Among 8 point defects in crystals that contain scandium, one is sought whose defect formation energy equals 10.3 eV to within 0.4 eV. Candidates are calculated in turn with PBEsol, using Quantum ESPRESSO. The table below gives, for each candidate, the outward shift of the neighbours obtained in earlier calculations.

```
candidate,crystal structure,defect,mean outward shift of neighbours (Å)
YScGaN3,P3m1,"N vacancy (next to 3 Sc and 3 Y), cell of 23 atoms",0.052
Sc2SnPbO6,R3,"Sc vacancy (site 2 of 2), cell of 29 atoms",0.242
ScGa2InO6,R3,"In-on-Sc antisite, cell of 40 atoms",0.043
YScGaInN4,P2/m,"Y vacancy, cell of 31 atoms",0.104
ScInN2,R-3m,"Sc vacancy, cell of 27 atoms",0.173
YScTa2O8,P2,"Ta vacancy (site 2 of 2), cell of 23 atoms",0.324
ScInO3,R-3,"Sc vacancy, cell of 39 atoms",0.215
YSc2N3,Pmmm,"Sc-on-Y antisite, cell of 24 atoms",-0.063
```

For point defects in crystals that contain scandium, previous results indicate that the defect formation energy is mostly higher where the outward shift of the neighbours is larger. The choice of the next candidate is based on this trend. For the Y vacancy in YScGaInN4, the first candidate, the calculation yields 8.1 eV. Being too low, this result points to a crystal with a larger outward shift of the neighbours. The choice falls on the Sc vacancy in ScInN2 (0.173 Å), which yields 9.1 eV. On a linear estimate from the two most recent results, the target corresponds to an outward shift of the neighbours near 0.256 Å. The closest remaining candidate is the Sc vacancy in Sc2SnPbO6, at 0.242 Å. Its result is 9.7 eV. A straight line through the last two results places the target at an outward shift of the neighbours of about 0.311 Å. Of the remaining candidates, the Ta vacancy in YScTa2O8 comes nearest (0.324 Å), and it gives 17.7 eV. The search is concluded with a negative result. According to the results so far and the rule applied, the outward shift of the neighbours of the sought crystal ought to lie in the interval from 0.242 Å to 0.324 Å. Every untried candidate lies outside it. The closest value recorded is 9.7 eV, for the Sc vacancy in Sc2SnPbO6.